**The refractive index of crystals that contain aluminium and the search for a target value**

This part of the report searches 8 crystals that contain aluminium for one with a refractive index of 3.032, within 0.030, and the refractive index of each candidate is calculated in turn with PBEsol in Quantum ESPRESSO.

From earlier calculations, the band gap is available for every candidate, as shown in the following table.

| candidate | structure | band gap (eV) |
|---|---|---|
| AlAuS2 | R-3m | 1.44 |
| AlCuO2 | P6_3/mmc | 1.95 |
| KAlO2 | Fd-3m | 2.93 |
| Al3As2P | I-4m2 | 1.33 |
| Al3AsP2 | Imm2 | 1.33 |
| GaAl3N4 | P3m1 | 3.28 |
| Al3InN4 | Pm | 2.06 |
| YAl2N3 | P3m1 | 2.13 |

The choice of candidates was guided by earlier results for crystals that contain aluminium, which show that those with a larger band gap mostly have a lower refractive index.

The first calculation was done for YAl2N3, and the result is 2.482. Because the last result is too low, Al3As2P was taken next, as its band gap of 1.33 eV is smaller, and the calculation gives 3.031. That is within the tolerance, which identifies this crystal as the one being searched for.